To find the pressure that gives Ni6Si2Ge (P-6) a density of 8.48 g/cm³ (within 0.04 g/cm³), we ran a series of PBEsol calculations in the unnamed code. Keep in mind that the calculations are available at 0, 5, 10, 15 and 20 GPa and at no other settings.

Run 1 is at 0 GPa and yields 8.07 g/cm³. The current value is too low, and pressure raises the density. This points to 10 GPa as the next setting. The run gives 8.46 g/cm³. This is acceptably close to the target of 8.48 g/cm³, so the search is complete.